Calculations (PBE, GPAW 26.7.0) are used to find at which share of Te replaced by Se the volume per atom of CdTe (wurtzite) equals 31.8 Å³, to within 0.3 Å³. No settings other than 0, 25, 62.5, 87.5 and 100 % can be run.

The search begins at 87.5 %, which gives 30.3 Å³. Too low, but one run does not show which way to go. At 100 %, 29.6 Å³ is obtained. A straight line through the last two runs reaches the target at about 61 %. The nearest available setting, 62.5 %, gives 31.9 Å³. This is within the tolerance, and the search ends.